Screening crystals of three elements for a target maximum zone-centre phonon frequency without LO shift

This section searches 10 crystals of three elements for one with a maximum zone-centre phonon frequency without LO shift of 782.3 cm⁻¹, within 20.0 cm⁻¹, calculating one candidate at a time with SevenNet-l3i5+D3(BJ) in SevenNet.

Below, each candidate appears with its known mean atomic mass.

| candidate | mean atomic mass (u) |
|---|---|
| TiSiC2 (P6_3mc) | 24.99 |
| AlInP2 (P-4m2) | 50.94 |
| GeC3O8 (C2) | 19.72 |
| ScInN2 (P4/mmm) | 46.95 |
| TaNbP2 (Imm2) | 83.95 |
| Sc5GaN6 (P2/m) | 31.55 |
| Sc3InO6 (R3) | 34.57 |
| NaInBr4 (P3m1) | 76.24 |
| MgZn3Se4 (Cm) | 67.04 |
| LuScO3 (P3m1) | 53.58 |

Among crystals of three elements, a higher mean atomic mass has mostly gone with a lower maximum zone-centre phonon frequency without LO shift in earlier results, and the search uses this as a guide. The search begins with GeC3O8, which gives 1174.4 cm⁻¹. With the value above the target, AlInP2 is tried next for its higher mean atomic mass of 50.94 u. The result is 407.1 cm⁻¹. The last two results, joined by a straight line, point to a mean atomic mass of about 35.67 u. Taking Sc3InO6 (34.57 u), the closest remaining, gives 620.1 cm⁻¹. According to a straight line through the last two results, the target corresponds to a mean atomic mass near 22.10 u. TiSiC2, whose mean atomic mass of 24.99 u is closest among those left, yields 771.6 cm⁻¹. The target of 782.3 cm⁻¹ is met within the tolerance by this crystal, and no further candidates are needed.